To find at which pressure the lattice parameter b of HgO (C2/c) comes to 3.4833 Å, within 0.0070 Å, we ran calculations with r2SCAN+D3(BJ) in the unnamed plane-wave code. Runs are possible at 0, 1.5, 3, 4.5 and 6 GPa and at no other setting.

The first run, at 0 GPa, gives 3.5242 Å. So far the result is too high. It is known that pressure usually shortens the lattice parameters, and this points to 3 GPa as the next setting. That run gives 3.4428 Å.

From the last two runs, a linear estimate places the target near 1.5 GPa. The run at 1.5 GPa, the nearest available setting, gives 3.4795 Å. That is within the accepted range of the target, so the search finishes here.

The table below lists every run described above, in the order in which they were carried out.

| pressure (GPa) | b (Å) |
|---|---|
| 0 | 3.5242 |
| 3 | 3.4428 |
| 1.5 | 3.4795 |